For Ru9Mo (P-6m2), the biaxial strain in the (0001) plane is adjusted until the density comes to 11.562 g/cm³, within 0.010 g/cm³. The density is calculated with GFN1-xTB in tblite. Runs are available only at -1.5, -1, -0.5 and 0 %.

Starting at 0 %, the calculation gives 11.478 g/cm³. The last result was too low. The next setting was chosen on the side indicated by a known effect. That effect is that stretching a crystal usually lowers its density. With -0.5 %, the value is 11.564 g/cm³. This value lies close enough to the target of 11.562 g/cm³. The search is complete.